## Locating a target band gap among crystals that contain lutetium

Among 10 crystals that contain lutetium, one with a band gap of 1.27 eV, within 0.10 eV, is sought. Candidates are calculated one at a time with PBE in the unnamed plane-wave code.

The mean atomic mass of each candidate is already known and is listed below.

| candidate | mean atomic mass (u) |
|---|---|
| LuHg (CsCl type) | 187.78 |
| LuYAl2O6 (P-3m1) | 41.38 |
| LuScAl2O6 (P2_1/c) | 36.99 |
| LuAuSeS (I4_1md) | 120.74 |
| LuYO3 (R-3c) | 62.37 |
| Lu2SeS (P4/mmm) | 115.24 |
| LuNbSi2 (Pmc2_1) | 81.01 |
| LaLu2BiO6 (P-3m1) | 79.38 |
| LuZrPt4 (C2/m) | 174.42 |
| Lu2Ge2O5 (P-3m1) | 63.91 |

For crystals that contain lutetium, earlier results show that a higher mean atomic mass mostly goes with a smaller band gap, and this guides the choice.

The first candidate is LuYAl2O6, with a band gap of 3.47 eV.

Since the result is too high, LuAuSeS is taken next, with its higher mean atomic mass of 120.74 u. It gives 0.00 eV.

The last two results, joined by a straight line, point to a mean atomic mass of about 91.69 u. Of the remaining crystals, LuNbSi2, with 81.01 u, is closest and gives 0.00 eV.

Since the result is too low, LuYO3 is taken next, with its lower mean atomic mass of 62.37 u. It gives 3.13 eV.

A linear estimate from the last two results places the target near a mean atomic mass of 73.45 u. The closest remaining candidate is LaLu2BiO6 (79.38 u), which gives 1.28 eV.

The crystal sought is thus found, its value meeting the target of 1.27 eV within the tolerance.